**Tuning the minimum direct gap of BN (P6_3/mmc) by biaxial strain in the (0001) plane**

For BN (P6_3/mmc), the biaxial strain in the (0001) plane is sought that gives a minimum direct gap of 4.442 eV to within 0.010 eV. Each setting is evaluated with r2SCAN in VASP 6.6.1. The geometries come from an earlier relaxation with rev-vdW-DF2. Because the runs were restricted to -3, -2, -1 and 0 %, intermediate settings are not considered here.

At 0 %, the initial calculation yields 4.179 eV.
Because the opening run at the extreme end of the range already produced a value below the target, the search could move in one direction only. At −1 % the result was 4.266 eV.
The last two runs, joined by a straight line, point to roughly −3.0 %. Since −3 % is the nearest setting available, it is calculated next and gives 4.441 eV.
With this value inside the tolerance, no further runs are needed.

The following table collects every run described in this article, arranged in the sequence in which it was performed.

| strain (%) | minimum direct gap (eV) |
|---|---|
| 0 | 4.179 |
| −1 | 4.266 |
| −3 | 4.441 |